### Searching films that contain scandium for a given band gap

Among 13 films that contain scandium, I looked for one with a band gap of 3.073 eV, within 0.100 eV, calculating one at a time with PBE in CP2K. From calculations done before, the mean nearest-neighbour distance of each candidate is as follows:

| candidate | crystal structure | film | mean nearest-neighbour distance (Å) |
|---|---|---|---|
| ScCu2PS2(100) | I4/mmm | 7.3 Å | 2.3446 |
| ScTaO4(001) | P2/c | 5.2 Å | 1.8929 |
| ScAlN2(11-20) | R3m | 11.5 Å | 1.9308 |
| Sc2GaN3(010) | Immm | 4.5 Å | 2.1423 |
| MgSc6Zn2Al3(110) | – | 7 Å, Zn at the surface | 2.9232 |
| ScGaO3(100) | C2/m | 6.3 Å | 1.9057 |
| ScCuS2(11-20) | P3m1 | 7.4 Å | 2.3202 |
| ScAlO3(001) | Pnma | 5.0 Å | 1.8887 |
| ScAl2GaO6(0001) | – | 9 Å, Sc at the surface | 1.8928 |
| ScZr2C3(001) | I4/mmm | 6.9 Å | 2.2890 |
| Sc2AlN3(001) | Immm | 13.7 Å | 2.1062 |
| YSc2N3(10-10) | P-3m1 | 8.5 Å | 2.1075 |
| ScGaIn2N4(010) | – | 9 Å, Ga at the surface | 2.2252 |

Among films that contain scandium, a larger mean nearest-neighbour distance has mostly gone with a smaller band gap in earlier results. That steered which candidate I picked next. Starting with ScGaIn2N4(010), I got a band gap of 0.153 eV. With the result too low, ScAlO3(001) came next because of its smaller mean nearest-neighbour distance (1.8887 Å). It gave 3.147 eV. That puts it within the tolerance, so I stopped the search with this crystal.